I ask at which strain along [0001] under uniaxial stress the band gap of Al2AsP (P3m1) reaches 2.343 eV, within 0.006 eV, and answer this with HSE06@PBE calculations in GPAW. The structures used here had been relaxed beforehand with PBEsol, a different method. Calculations were feasible at -3, -2, -1 and 0 % and at no other setting.

My first run, at 0 %, gives 2.386 eV. I began at an extreme of the setting range and obtained a value above the target. That left settings on one side only, and I continued with -1 %, which yielded 2.357 eV. The last step helped but did not go far enough. A run further on, at -3 %, yields 2.228 eV. Because the target falls between the values at -3 % and -1 %, the next run is at -2 %. The result is 2.326 eV. The search ended without a match. Between the adjacent settings -2 % and -1 %, the result passes through 2.343 eV, but neither run falls within the tolerance. Of the two, -1 % comes closest with 2.357 eV. Interpolating linearly, I estimate that the target corresponds to about -1.5 %.